## Searching crystals of the Cu3Au type that contain carbon for a given lattice parameter a

Here the task is to find, among 13 crystals of the Cu3Au type that contain carbon, a crystal whose lattice parameter a is 4.21 Å, with a tolerance of 0.05 Å. Each candidate is calculated separately with PBE, running VASP. The table below lists the mean atomic mass of each candidate, which is already known.

```
candidate	mean atomic mass (u)
Cd3C	87.31
Mg3C	21.23
Mo3C	74.97
Pd3C	82.82
AlC3	15.75
Zn3C	52.04
Sn3C	92.04
Cs3C	102.69
FeC3	22.97
Si3C	24.07
TiC3	20.98
MoC3	33.00
OsC3	56.57
```

Earlier results tell me that, for crystals of the Cu3Au type that contain carbon, the lattice parameter a mostly follows the mean atomic mass. This guides which candidate I try next. To begin, I calculate MoC3 and obtain a lattice parameter a of 3.24 Å. The value falls short, so I look for a higher mean atomic mass and pick Mo3C, at 74.97 u. Its result is 3.76 Å. Too low, then. I move to Sn3C, whose mean atomic mass is higher at 92.04 u, and get 4.50 Å. A straight line through the last two results puts the target at a mean atomic mass of about 85.35 u. Of the crystals left, Cd3C comes nearest, at 87.31 u, and it gives 4.18 Å. This is near enough to 4.21 Å, and I take this crystal as the one sought.